The search concerns 12 crystals that contain copper, of which one with an effective electron mass of 0.67 mₑ (within 0.01 mₑ) is wanted. Each effective electron mass is calculated separately with LDA in CP2K. The geometries were taken from an earlier relaxation with PBEsol. Earlier calculations give the following values of the band gap for the candidates.

| candidate | structure | band gap (eV) |
|---|---|---|
| AlInCu2O4 | P-3m1 | 0.6 |
| Cu4Bi3SbS8 | Pm | 0.3 |
| Cu3BiS3 | R-3 | 0.5 |
| ScGaCu2O4 | P-3m1 | 0.9 |
| AlGaCu2O4 | P-3m1 | 1.3 |
| AlInCu2O4 | Imm2 | 0.9 |
| Cu2BiSbS4 | Pmn2_1 | 0.5 |
| ScAlCu2O4 | P-3m1 | 1.8 |
| ScAlCu2O4 | C2/m | 2.0 |
| Cu4BiSb3S8 | Pm | 0.5 |
| GaInCu2O4 | P-3m1 | 0.3 |
| LaCu3S3 | R-3 | 1.0 |

Earlier results for crystals that contain copper show that a larger band gap mostly goes with a larger effective electron mass. This is used to guide the choice. The first candidate is Cu3BiS3, for which an effective electron mass of 0.19 mₑ is obtained. This is too low, so a crystal with a larger band gap is taken next: ScAlCu2O4 (C2/m), with 2.0 eV. It gives 0.67 mₑ. The target is met by this crystal, so no further candidates are examined.